Selection of a crystal with a target band gap from crystals of space group P6_222

The question addressed here is which of 10 crystals of space group P6_222 has a band gap of 9.74 eV, within 0.30 eV. The band gap is calculated with GLLB-SC in GPAW, one candidate at a time. The calculations were performed on structures relaxed beforehand with PBEsol. Prior to the search, the mean atomic mass of each candidate is known. These values are given below.

| candidate | mean atomic mass (u) |
|---|---|
| SiS2 | 30.74 |
| BeF2 | 15.67 |
| MoSi2 | 50.71 |
| SiSe2 | 62.01 |
| ZnF2 | 34.46 |
| SiO2 | 20.03 |
| SnS2 | 60.94 |
| TiO2 | 26.62 |
| CdF2 | 50.14 |
| CO2 | 14.67 |

The choice is guided by earlier results for crystals of space group P6_222, in which those with a higher mean atomic mass mostly have a smaller band gap.

The first candidate is SiS2, whose band gap comes out as 3.78 eV. This is too low, so a crystal with a lower mean atomic mass is taken next: BeF2, whose mean atomic mass is 15.67 u. It gives 14.57 eV. A straight line through the last two results puts the target at a mean atomic mass of about 22.42 u. SiO2 comes nearest among those left, at 20.03 u. It gives 9.70 eV. This crystal is therefore the one sought, and the search ends.